### CrW2MoO12 (Imm2) and pressure: a step-by-step search for a wanted volume per atom

The task is to find the pressure at which CrW2MoO12 (Imm2) has a volume per atom of 12.3 Å³, give or take 0.1 Å³. We use PET-MAD-S 1.6 in UPET 0.3.1 and try one setting after another. Only 0, 4, 8 and 16 GPa are available as settings for the runs, and any answer must be chosen from among them.

At 0 GPa, the starting point of the search, the result is 14.0 Å³. With a value that is too high, we can use what physics tells us to pick the next setting. In this case pressure lowers the volume per atom, which points toward 8 GPa, and that setting gives 12.9 Å³. From a linear estimate based on the latest two runs, the target should be reached at about 12.4 GPa. We choose 16 GPa as the nearest setting and obtain 12.3 Å³. This is close enough to 12.3 Å³ to count as a match, so no further runs are needed. In total we made three runs.

The following table sums up each run discussed so far, starting with the earliest.

```
pressure (GPa)  volume per atom (Å³)
0                               14.0
8                               12.9
16                              12.3
```